# Target mean nearest-neighbour distance among crystals that contain nitrogen

Task: find which of 14 crystals that contain nitrogen has a mean nearest-neighbour distance of 1.531 Å, within 0.030 Å. The mean nearest-neighbour distance is calculated for one candidate at a time with PBE+D3(BJ) in Quantum ESPRESSO 7.5. Candidates and their known mean atomic mass:

\begin{tabular}{lrr}
\hline
candidate & structure & mean atomic mass (u) \\
\hline
LiSi2N3 & Cmc2\_1 & 18 \\
Al2GaBN4 & Cm & 24 \\
Al2B2AsN3 & R3m & 24 \\
In3Sb2N & Immm & 100 \\
AlB3N4 & Imm2 & 14 \\
B2SbN & Cmm2 & 39 \\
ZnGeN2 & R-3m & 42 \\
AlIn3N4 & Pmm2 & 53 \\
ZnSiN2 & R3m & 30 \\
Sn2BrN & Pmn2\_1 & 83 \\
Al3B5N8 & Pm & 15 \\
B6PN5 & P-6m2 & 14 \\
Al3B3Sb2PN3 & P-62m & 36 \\
Al2B2AsPN2 & Pmm2 & 26 \\
\hline
\end{tabular}

In earlier results on crystals that contain nitrogen, mean atomic masses and mean nearest-neighbour distances mostly rise together, a higher mean atomic mass going with a larger mean nearest-neighbour distance. The search relies on this.

First, AlIn3N4 is calculated. Its mean nearest-neighbour distance is 1.988 Å. Since the value is too high, the next candidate is Al3B5N8, whose mean atomic mass is lower (15 u). Result: 1.528 Å. With this crystal the target 1.531 Å is met, and the search ends after two runs.